Search among 9 crystals that contain thallium for a transverse speed of sound of 1.8 km/s, within 0.1 km/s. Each transverse speed of sound is calculated separately, with PET-MAD-S 1.6 in UPET 0.3.1. Known beforehand: the mean atomic mass of every candidate.

| candidate | mean atomic mass (u) |
|---|---|
| TlCuSeS (Pmm2) | 94.7 |
| Y3TlP4 (Pm-3m) | 74.4 |
| Li3TlTeSe2 (P4/mmm) | 73.0 |
| KTlAs2F12 (P-1) | 38.8 |
| Mg10Al3Tl (Cm) | 37.7 |
| CsTlI2 (P-3m1) | 147.8 |
| Mg10TlPb (C2) | 54.6 |
| TlCuSeS (P-4) | 94.7 |
| Mg10AlTl (C2) | 39.5 |

Earlier data on crystals that contain thallium help here. Those with a higher mean atomic mass tend to have a lower transverse speed of sound. So the mean atomic mass points to the next candidate.

1. The first candidate is Mg10Al3Tl. Its transverse speed of sound comes out at 2.9 km/s.
2. The result is above the target. So the next pick is TlCuSeS (Pmm2), with a higher mean atomic mass of 94.7 u. It gives 1.7 km/s.

That is close enough to 1.8 km/s. This crystal is the answer.